Which of 11 crystals of space group P4/nmm has a bulk modulus of 109.68 GPa within 9.00 GPa? Candidates are calculated one after the other with PBEsol in VASP.

Values of volume per atom for each candidate, from earlier calculations, are listed below.

```
candidate  volume per atom (Å³)
KMgSb                      31.3
BaMgGa                     29.3
NaInSi                     24.2
HfTiC2                     11.2
TaSiBi                     19.2
TaNi                       14.1
HfTiSi                     16.7
RbLiS                      22.9
TiWN                       11.7
NaAlSi                     20.5
NaCdSb                     26.8
```

Among crystals of space group P4/nmm, a larger volume per atom has mostly been found together with a lower bulk modulus in earlier results. This trend is used to select candidates. The search starts with TaNi, which gives 230.95 GPa. Too high. Moving to a larger volume per atom, the next run is RbLiS (volume per atom 22.9 Å³), with a result of 27.16 GPa. The linear estimate is a volume per atom of about 19.3 Å³. Among the candidates not yet calculated, TaSiBi is closest with 19.2 Å³. It gives 128.23 GPa. A straight line through the last two results puts the target at a volume per atom of about 19.9 Å³. Of the remaining candidates, NaAlSi comes nearest (20.5 Å³), and it gives 42.17 GPa. The search terminates here, after four runs, with no crystal found. The current results, read against the search rule, indicate a volume per atom between 19.2 Å³ and 20.5 Å³ for the wanted crystal. No remaining candidate has a volume per atom within these limits. The closest computed value was 128.23 GPa, for TaSiBi.